Searching crystals that contain zinc for a wanted formation energy

Here the candidates are 11 crystals that contain zinc, and the target is a formation energy of -1.0564 eV/atom within 0.0800 eV/atom. We compute it with r2SCAN+rVV10 in the unnamed code for one crystal at a time. Before starting, it helps to collect what earlier calculations tell us about the volume per atom of each candidate:

```
candidate         volume per atom (Å³)
ZnSiP2 (P3m1)                   18.953
ZnSnTe2 (P-6m2)                 37.356
ZnFeC2O6 (R-3)                   9.353
MgZnO2 (R3m)                    11.735
ZnS (wurtzite)                  19.360
MgZn4Te5 (I-4m2)                29.121
ZnIn2SnO6 (R3)                  11.938
Zn2GeSnO6 (R3)                  10.510
Zn2SeS (C2/m)                   17.309
ZnCuO2 (P-4m2)                  11.422
CaZnSi2O6 (C2/c)                10.966
```

Among crystals that contain zinc, a larger volume per atom has so far mostly gone with a higher formation energy. This guides the choice of the next candidate.

The first candidate is ZnIn2SnO6, and its formation energy comes out as -1.8405 eV/atom.

The result is below target, so ZnS, with a larger volume per atom of 19.360 Å³, is next. It gives -1.0258 eV/atom.

This is the crystal that meets the target of -1.0564 eV/atom, so the search is complete.